The question is at which biaxial strain in the (100) plane the volume per atom of Al2Ga2SbAsP2 (Cm) reaches 22.707 Å³, within 0.030 Å³. We answer it with PBEsol calculations in VASP. The settings we can actually compute are -1.5, -1, -0.5 and 0 %, and no others.

We start at 0 % and get 22.877 Å³. We are too high at the moment. We know that stretching a crystal usually gives it more volume. That points to -1 %, which gives 22.538 Å³. A linear estimate through the last two runs points to about -0.50 %. We run the nearest setting, -0.5 %, and obtain 22.707 Å³. That is within the tolerance, so the search stops here.